The target was a minimum direct gap of 1.2 eV, within 0.1 eV. The candidates were 8 crystals of space group I4_1/a. I calculated one at a time, with r2SCAN+SOC in the unnamed code. Below is what earlier calculations give for the volume per atom of each candidate.

```
candidate,volume per atom (Å³)
CaWS4,24.41
MoPbO4,14.93
ZrHfO4,11.19
HfGeO4,10.32
CaMoO4,12.95
SrMoO4,14.62
BaMoO4,16.76
SrWS4,26.44
```

For crystals of space group I4_1/a, earlier results show a clear trend. A larger volume per atom usually means a smaller minimum direct gap. So I picked candidates with that in mind.

The first candidate was ZrHfO4. Its minimum direct gap came out at 4.9 eV.

That is too high, so I picked a crystal with a larger volume per atom: CaWS4, at 24.41 Å³. It gave 1.2 eV.

CaWS4 comes out at 1.2 eV, which meets the target. That took two runs.